Looking among crystals that contain magnesium for one with the wanted effective hole mass

Among 10 crystals that contain magnesium, I looked for one with an effective hole mass of 0.777 mₑ to within 0.090 mₑ. The calculations were done with PBE in SIESTA 5.4.2, one candidate at a time.

We already have the band gap of each candidate from earlier calculations. I have listed them here:

| candidate | structure | band gap (eV) |
|---|---|---|
| Mg6TeSeS4 | P3m1 | 1.30 |
| LaMg2SbO6 | R-3 | 2.84 |
| MgZnSn2O6 | R3 | 1.82 |
| MgSiGeSnN4 | P1 | 1.50 |
| Mg3Te2Se | P6_3mc | 2.00 |
| MgCdHg2Te4 | Pc | 0.31 |
| Mg2Mn4SeS5 | P3m1 | 0.58 |
| MgZnPb6Se8 | P2/m | 0.37 |
| MgZn5Hg2Te8 | P3m1 | 0.46 |
| RbMgInP2 | P-4m2 | 0.79 |

Among crystals that contain magnesium, a larger band gap has mostly gone with a larger effective hole mass in earlier results. That helped decide which candidate to try.

The first candidate was LaMg2SbO6, with an effective hole mass of 2.241 mₑ. Since the result is above the target, I moved to a smaller band gap and took MgSiGeSnN4 (1.50 eV), which gave 2.467 mₑ. The result for MgSiGeSnN4 did not follow the rule of thumb and moved away from the target. The band gap is clearly not the only thing that matters, so I kept going. Since the result is above the target, I moved to a smaller band gap and took MgCdHg2Te4 (0.31 eV), which gave 0.097 mₑ. From the two latest results, a straight line suggests a band gap of roughly 0.65 eV. Among the remaining candidates, Mg2Mn4SeS5 is closest with 0.58 eV. Its result was 0.639 mₑ. Drawing a straight line through the last two results, the target should lie near a band gap of 0.65 eV. The closest remaining candidate is RbMgInP2 (0.79 eV), which gave 0.795 mₑ. That matches the target of 0.777 mₑ within the tolerance, so this is the crystal I was looking for. It took five runs to find it.